In this part I wanted to find out which of 10 point defects in crystals that contain carbon has a substitution energy of 1.84 eV, within 0.10 eV. I calculated the substitution energy for one candidate at a time with MACE-MPA-0 in MACE 0.3.16.

Earlier calculations give the change in volume per atom for every candidate. I list them below.

<table>
<tr><th>candidate</th><th>crystal structure</th><th>defect</th><th>change in volume (%)</th></tr>
<tr><td>HfC</td><td>rock salt</td><td>Cl-doped, cell of 32 atoms</td><td>2.49</td></tr>
<tr><td>LaB4C2</td><td>Amm2</td><td>Cl-doped, cell of 28 atoms</td><td>13.90</td></tr>
<tr><td>Hf2TiCN2</td><td>P-3m1</td><td>Sn-doped, cell of 24 atoms</td><td>0.48</td></tr>
<tr><td>TiTaC2</td><td>P4/mmm</td><td>Hf-doped, cell of 32 atoms</td><td>1.36</td></tr>
<tr><td>SiC</td><td>P6_3mc</td><td>B-doped, −1% biaxial strain in the (0001) plane, cell of 32 atoms</td><td>0.39</td></tr>
<tr><td>Hf2W2C3</td><td>R-3m</td><td>N-doped, cell of 28 atoms</td><td>-0.20</td></tr>
<tr><td>ZrC</td><td>rock salt</td><td>P-doped, cell of 32 atoms</td><td>2.10</td></tr>
<tr><td>Si3GeC2</td><td>I-4m2</td><td>N-doped, cell of 30 atoms</td><td>-0.25</td></tr>
<tr><td>SrHfC3N6</td><td>R3</td><td>Sc-doped, cell of 44 atoms</td><td>-4.53</td></tr>
<tr><td>KCaCO3F</td><td>P-6m2</td><td>Rb-doped, cell of 28 atoms</td><td>1.55</td></tr>
</table>

Since earlier results for point defects in crystals that contain carbon show that a larger change in volume per atom mostly means a higher substitution energy, I used the change in volume per atom to decide where to look next.

The search started with Sn-doped Hf2TiCN2, whose substitution energy turned out to be 5.88 eV. The value was too high. I therefore picked Sc-doped SrHfC3N6, with a smaller change in volume per atom of -4.53 %, and got -0.03 eV. To bring the result up, I went to N-doped Si3GeC2, which has a larger change in volume per atom (-0.25 %). Its result was -0.51 eV. The result of N-doped Si3GeC2 went against the trend I had assumed, which means the change in volume per atom does not explain everything. I continued with the remaining candidates. Since the result was below the target, I moved to a larger change in volume per atom and tried B-doped SiC (0.39 %), which gave 1.79 eV. This crystal matches the target of 1.84 eV within the tolerance, which ended my search.